## Locating a target density within crystals that contain phosphorus

Target: density of 3.7 g/cm³, tolerance 0.1 g/cm³. Candidates: 10 crystals that contain phosphorus. Method: r2SCAN. Program: VASP. Calculations are made one candidate at a time. Each candidate is listed with its mean atomic mass, which does not need to be calculated.

\begin{tabular}{lr}
\hline
candidate & mean atomic mass (u) \\
\hline
Al2GaBi2P (Imm2) & 95.4 \\
Cd2GeSnAsP3 (P1) & 73.0 \\
In5Sb2P3 (Cm) & 91.1 \\
KZnP (P6\_3/mmc) & 45.2 \\
ScAl4Ga2InP8 (Pm) & 40.9 \\
In4AsP3 (Pmm2) & 78.4 \\
In3P2N (Pm) & 70.1 \\
Al2InAsP2 (Imm2) & 50.9 \\
In4As2PN (I-4) & 81.8 \\
In5As3P2 (Imm2) & 86.1 \\
\hline
\end{tabular}

In earlier results for crystals that contain phosphorus, crystals with a higher mean atomic mass mostly also had a higher density, and this is used to direct the search.

The first candidate is KZnP. Its density is 3.1 g/cm³.

Since the value falls short of the target, the search moves to a higher mean atomic mass. Al2InAsP2, at 50.9 u, gives 3.7 g/cm³.

This is the crystal that was looked for. No further candidates are examined.